Looking for an effective hole mass of 0.909 mₑ within 0.050 mₑ among 11 crystals of three elements, calculating one candidate at a time with PBEsol in PySCF 2.15.1. All geometries had been relaxed with r2SCAN before this step. Earlier calculations give the band gap for all candidates, collected in this table.

| candidate | band gap (eV) |
|---|---|
| KIrS2 (P-3m1) | 1.144 |
| CsAu3Te2 (P-3m1) | 1.982 |
| TaIrSi (half-Heusler) | 0.765 |
| CsZnSb (P-6m2) | 0.348 |
| B3Sb2As (P3m1) | 0.626 |
| CsAuBr3 (I4/mmm) | 0.559 |
| Sn4Se3S5 (R3m) | 0.598 |
| B3AsP2 (P3m1) | 0.988 |
| TlAg3Se2 (C2/m) | 0.319 |
| K2CuSb (Cmcm) | 1.046 |
| K3MoBr6 (Fm-3m) | 1.356 |

Earlier results for crystals of three elements show that those with a larger band gap mostly have a larger effective hole mass, which helps pick the next candidate.

First candidate: B3AsP2, with an effective hole mass of 0.265 mₑ.

That falls short. Trying a larger band gap with K3MoBr6 (1.356 eV) gives 2.189 mₑ.

Linear estimate: a band gap of about 1.111 eV. The nearest remaining candidate is KIrS2 at 1.144 eV, which gives 0.899 mₑ.

That settles it: this is the crystal we were looking for.